Crystals of four elements: search for a crystal with the required maximum zone-centre phonon frequency without LO shift

The objective was a maximum zone-centre phonon frequency without LO shift of 214.13 cm⁻¹, within 20.00 cm⁻¹, from one of 15 crystals of four elements. Candidates were calculated one after another in UPET 0.3.1 with PET-OMat-S.

The mean atomic mass was known for each candidate in advance:

| candidate | structure | mean atomic mass (u) |
|---|---|---|
| ZnSnTeSe | R3m | 97.7 |
| TaNbWSi6 | I4mm | 69.6 |
| MgSnBiP | I2_12_12_1 | 95.7 |
| NiPdSiGe | P4mm | 66.5 |
| BaMoP2O8 | P-3m1 | 35.3 |
| Ni3PdSiGe | P3m1 | 63.9 |
| Al4Ga4AsN7 | Pm | 35.0 |
| Mg2AlCuTe4 | I-42m | 81.2 |
| AlInCdO4 | R3m | 45.5 |
| ZnCdC2S6 | R-3 | 39.4 |
| La2MnAlO6 | R-3 | 45.6 |
| Mg3CdI2N2 | Cmm2 | 58.4 |
| Li3PdOs3O8 | R-3m | 55.1 |
| Ta3NbC2N2 | P3m1 | 86.0 |
| Si5Ge3SnC3 | P3m1 | 42.8 |

The choice was guided by earlier results for crystals of four elements, among which a higher mean atomic mass mostly went with a lower maximum zone-centre phonon frequency without LO shift. The search started with Mg2AlCuTe4, which gave 292.43 cm⁻¹. The value was above the target. Ta3NbC2N2 followed, with a higher mean atomic mass of 86.0 u, and yielded 644.35 cm⁻¹. With Ta3NbC2N2, the value moved away from the target even though the mean atomic mass suggested otherwise. The search continued with this in mind. With the result too high, the search moved to a higher mean atomic mass: ZnSnTeSe (97.7 u), which gave 219.20 cm⁻¹. The result met the target of 214.13 cm⁻¹ within the tolerance, so this was the crystal being sought.